The question was which of 12 crystals that contain scandium came to a Young's modulus of 156.43 GPa, within 10.00 GPa. Candidates were calculated one after the other with PET-OMat-S in UPET. The table below records the formation energy of the candidates, taken from earlier calculations.

```
candidate	formation energy (eV/atom)
Y3Sc4AlN8 (Pmmm)	-1.6908
Y2Sc3AlN6 (Pmmm)	-1.6214
YScN2 (P4/mmm)	-1.7977
Sc2Se3 (Immm)	-1.6797
ScAl5N6 (R3)	-1.4665
Sc5RuN6 (P-3m1)	-1.5704
Sc6Al2CN (Fm-3m)	-0.8673
Lu3ScOs8 (P3m1)	-0.3944
ScAlBr4Cl2 (P-1)	-1.5929
ScZn2 (I4_1/amd)	-0.2509
Sc4Te (P-42_1c)	-0.3735
Y2Sc5N7 (R-3m)	-1.8755
```

For crystals that contain scandium, earlier results showed formation energy and Young's modulus moving in opposite directions: where the formation energy was higher, the Young's modulus was mostly lower. The candidates were chosen accordingly. The first crystal calculated was YScN2, with a result of 311.32 GPa. To bring the value down toward the target, a higher formation energy was tried: Sc6Al2CN, at -0.8673 eV/atom, which gave 199.01 GPa. Linear estimate from the last two results: target at a formation energy of about -0.5146 eV/atom. Closest remaining candidate was Lu3ScOs8 (-0.3944 eV/atom). Result: 162.93 GPa. That matched the target of 156.43 GPa within the tolerance, and the search among crystals stopped here.